Finding the share of Be replaced by Cu that gives BeS (zinc blende) a target volume per atom

At what share of Be replaced by Cu does the volume per atom of BeS (zinc blende) come to 14.9 Å³, within 0.1 Å³? To find out, we ran PBEsol calculations in the unnamed plane-wave code at several settings. Only the settings 0, 25, 50, 75 and 100 % are available for runs, so the search is limited to these.

The first run, at 100 %, gives 16.8 Å³. Since the extreme setting we began with gave a value that was too high, the search could only proceed in one direction. Running 75 % next gave 16.1 Å³. The linear estimate from the last two runs is about 32 %. The closest setting we can use is 25 %, which yields 14.9 Å³. The result is within the tolerance, which completes the search after three runs.